At which shear strain between [0001] and [11-20] does the band gap of Li2TaBiO6 (R3) come to 2.026 eV, within 0.007 eV? This is answered with r2SCAN in VASP. Values can be obtained at 0, +1.5, +3 and +4.5 %, but not in between.

The first setting is 0 %. It gives 2.047 eV.

Too high a result at the end of the range leaves only one direction open. The first run gave such a result. The next run therefore uses +3 %. It yields 1.977 eV.

By a linear estimate from the last two runs, the target lies at about +0.9 %. The next run is at +1.5 %, the closest setting. It gives 2.013 eV.

Between 0 % and +1.5 % there is no further setting. The target of 2.026 eV falls between their results, but neither lies within the tolerance. So the search stops here. The closer one is +1.5 %, giving 2.013 eV. A linear estimate places the target at about +0.9 %.